This search varies the pressure for ZrN (rock salt) until its electron mean free path at 300 K comes within 0.1 nm of 6.8 nm. Each run uses PBEsol in the unnamed plane-wave code. Runs are possible only at 0, 4, 8 and 16 GPa.

We start at 4 GPa and get 6.4 nm.

The value is too low. To learn which way it moves, we run at 8 GPa as well and obtain 6.8 nm.

With this result inside the tolerance, the search ends. It takes two runs in all.